The question addressed was at which pressure the band gap of MgSn5O6 (Cm) attains 0.35 eV, within 0.04 eV. It was answered by r2SCAN+D3(BJ) calculations performed with VASP 6.6.1. The accessible settings are restricted to 0, 3, 6 and 9 GPa, and no runs are possible at any other value.

The first run, at 0 GPa, gave 0.92 eV. A value above the target was obtained in the first run, which used a setting at one end of the range. The search is therefore continued on the one remaining side, with 6 GPa. The result is 0.34 eV.

The target of 0.35 eV is thus met within the tolerance, and the search is ended after two runs. Interpolation between the runs places the exact target of 0.35 eV at about 5.90 GPa.